This section identifies which of 9 point defects in crystals that contain lead has a maximum gap near the Fermi level of 0.5 eV, within 0.1 eV. The maximum gap near the Fermi level is calculated for one candidate at a time with r2SCAN in the unnamed plane-wave code.

Earlier calculations give the distance to the site's neighbours of each candidate, as listed in the following table.

```
candidate  crystal structure                      defect  mean distance to neighbours (Å)
BaSn2PbO6               Amm2                     16.7% F                           2.3617
MoPbO4                I4_1/a   W-doped, cell of 24 atoms                           1.7867
Pb3O4                   Pbam  Al-doped, cell of 28 atoms                           1.9929
HfTiPb2O6               I4mm  In-doped, cell of 40 atoms                           2.6510
WPb2O5                  C2/m  Ta-doped, cell of 32 atoms                           1.8555
PbSbS2Br                C2/m   P-doped, cell of 30 atoms                           2.7545
Pb3SeS2                  P-1  As-doped, cell of 36 atoms                           2.9726
PbO2                    Pa-3                      25% Ge                           1.9295
Ca3PbF8               P4/mmm  Au-doped, cell of 48 atoms                           2.4160
```

Among point defects in crystals that contain lead, a larger distance to the site's neighbours has in earlier results mostly gone together with a smaller maximum gap near the Fermi level, and the selection follows this relation. PbO2 with 25% Ge is taken first and gives 1.6 eV. This is too high, so a crystal with a larger distance to the site's neighbours is taken next: BaSn2PbO6 with 16.7% F, whose distance to the site's neighbours is 2.3617 Å. It gives 0.4 eV. This crystal is therefore the one sought, and the search ends.